The question addressed here is at which share of Hf replaced by Ti the density of Hf (hcp) comes to 11.533 g/cm³, allowing a deviation of 0.400 g/cm³. Calculations with PBE, run in VASP 6.6.1, are used to answer it. Runs can be carried out at 0, 25, 50, 75 and 100 % and at no other settings.

Starting at 0 %, the value obtained is 13.211 g/cm³.

The search began at one end of the settings, where the result turned out too high. Only one direction was left open after that, and the following run, at 25 %, gave 11.401 g/cm³. This meets the target of 11.533 g/cm³ within the tolerance, and the search stopped after two runs in total.